Selection by band gap from crystals that contain tellurium

For 11 crystals that contain tellurium I look for a band gap of 3.58 eV, allowing 0.09 eV. The band gap is calculated in GPAW with HSE06@PBE, one candidate after another. The structures used here had been relaxed beforehand with r2SCAN, not with the method of the calculations themselves.

I list the candidates with their mean atomic mass, which is known in advance.

| candidate | structure | mean atomic mass (u) |
|---|---|---|
| MgCd2HgTe4 | Cm | 120 |
| Zn2TeSe | Pm | 84 |
| MgTe | zinc blende | 76 |
| Cd12TeSeS10 | P1 | 78 |
| Ga2HgTe4 | I-4 | 121 |
| Pb2TeSe | P4mm | 155 |
| Zn5Te2Se3 | Imm2 | 82 |
| LiPTeO6 | Imma | 29 |
| Zn7HgTe7Se | Pm | 102 |
| Cd5Te4S | R3m | 110 |
| Cd2TeSe | C2 | 108 |

The choice is guided by a trend seen earlier for crystals that contain tellurium. Where the mean atomic mass is higher, the band gap is mostly smaller.

Beginning with Cd12TeSeS10, I get 1.57 eV. Since the result lies below the target, I choose a candidate with a lower mean atomic mass. It is LiPTeO6 (29 u), and the result is 3.61 eV. The search is complete after two runs, since this is the crystal sought.